The question addressed here is which pressure gives H2C5S2BrN2 (P2_1/c) a lattice parameter c of 10.5405 Å, to within 0.0600 Å. Runs are carried out with rVV10 in the unnamed code. Calculations can be run only at the following settings: 0, 1, 2, 3 and 4 GPa.

Run one is made at 0 GPa and gives 10.9640 Å.

The value so far is too high. Since pressure usually shortens the lattice parameters, the next setting lies on the side this indicates, and 1 GPa gives 10.5372 Å. With this the target of 10.5405 Å is met to within tolerance, and no further runs are needed.